Our goal is a crystal with a volume per atom of 14.90 Å³, allowing 0.30 Å³ either way. There are 11 crystals of space group P-6m2 that contain copper to choose from, and each calculation, done with PBE in VASP, covers one of them.

To guide the choice, we use the mean atomic mass, which is known for all candidates:

| candidate | mean atomic mass (u) |
|---|---|
| CdCu2Sn | 89.6 |
| Na2NbCuO4 | 33.3 |
| Ni2CuMo | 69.2 |
| Ta3Cu5 | 107.6 |
| Cu6AgPt | 85.5 |
| V6CoCu | 53.5 |
| V2CuAuSe4 | 84.8 |
| MgZrCu2O4 | 38.3 |
| Al3Cu3Pt2 | 82.7 |
| Ta3VCu3Pt9 | 158.8 |
| InCu3AuBi | 118.6 |

Among crystals of space group P-6m2 that contain copper, a higher mean atomic mass has mostly gone with a larger volume per atom in earlier results, which tells us where to look. Our first calculation is for V6CoCu, and it gives a volume per atom of 13.02 Å³. This is too low, so a crystal with a higher mean atomic mass is chosen next: Al3Cu3Pt2, with a mean atomic mass of 82.7 u. It gives 15.12 Å³. This crystal fits the target, and the search is done.